Among 9 crystals that contain lithium, one is sought whose minimum direct gap equals 3.793 eV to within 0.100 eV. Calculations with WC in GPAW are made for a single candidate at a time. Prior to these calculations, all structures had been relaxed using r2SCAN.

For each candidate, the mean atomic mass is available in advance, as follows.

```json
[
  {"candidate": "NaLiTa2O6", "structure": "Amm2", "mean atomic mass (u)": 48.8},
  {"candidate": "BaLiTiNbO6", "structure": "F-43m", "mean atomic mass (u)": 38.1},
  {"candidate": "Ba2Li2CS", "structure": "P-6m2", "mean atomic mass (u)": 55.4},
  {"candidate": "Li2NbVO6", "structure": "Fm-3m", "mean atomic mass (u)": 25.4},
  {"candidate": "NaLiSn4Cl10", "structure": "I422", "mean atomic mass (u)": 53.7},
  {"candidate": "Li14P2N6O3", "structure": "P-3", "mean atomic mass (u)": 11.6},
  {"candidate": "LiIO3", "structure": "P6_3", "mean atomic mass (u)": 36.4},
  {"candidate": "LiGaO2", "structure": "I4_1/amd", "mean atomic mass (u)": 27.2},
  {"candidate": "LiSi2N3", "structure": "Cmc2_1", "mean atomic mass (u)": 17.5}
]
```

Previous results show a tendency, within crystals that contain lithium, for a higher mean atomic mass to go with a smaller minimum direct gap. This informs the order in which candidates are examined.

1. First to be calculated is Li14P2N6O3, with a minimum direct gap of 3.969 eV.
2. With the value above the target, a candidate with a higher mean atomic mass is needed, and LiSi2N3 (17.5 u) gives 5.549 eV.
3. LiSi2N3 does not follow the expected trend: its result is further from the target. The mean atomic mass alone is therefore not a reliable guide, and the search carries on. Since the result is above the target, LiIO3 is chosen next for its higher mean atomic mass of 36.4 u. Its result is 3.795 eV.

This meets the target of 3.793 eV to within tolerance, and the search among the crystals ends.